Our question concerns KHf2InO6 (P4/mmm): for which pressure is its lattice parameter c equal to 8.033 Å, within a tolerance of 0.004 Å? We answer it by calculation, using UPET with PET-MAD-S 1.6. It should be kept in mind that runs are possible at 0, 2.5, 5 and 7.5 GPa and at no other settings.

At 0 GPa, the calculated value is 8.117 Å. Our result is too high, and we use what is known to decide the next step. As pressure usually shortens the lattice parameters, the appropriate setting is 2.5 GPa. With it we obtain 8.087 Å.

A straight line through the last two results reaches the target at about 7.0 GPa. The nearest available setting is 7.5 GPa, which gives 8.033 Å. Since this value is close enough to the target of 8.033 Å, the search is complete. It took three runs.